The target is a band gap of 1.315 eV for Cd2SeS (P-4m2), within 0.040 eV. To find the share of Cd replaced by Zn that gives it, runs with PBE+D3(BJ)+U in VASP were made. With PBE, the crystal structures had been relaxed prior to the calculations reported here. At present, runs can be set up at 0, 25, 50, 75 and 100 % only.

Starting at 0 %, the calculation yields 0.702 eV. A value that is too low, from a first run at an extreme setting, leaves settings on one side only. Next in line was 25 %, which gave 0.899 eV.

According to a straight line through the last two runs, about 78 % should meet the target. The run at 75 %, the closest setting, gives 1.438 eV. The results at 25 % and 75 % lie on either side of the target. The run at 50 % in between yields 1.214 eV. No setting reaches the target. The results for the neighbouring settings 50 % and 75 % lie on either side of 1.315 eV, but neither is within the tolerance. Closest is 50 %, at 1.214 eV. A straight line between the two results crosses 1.315 eV at about 61 %.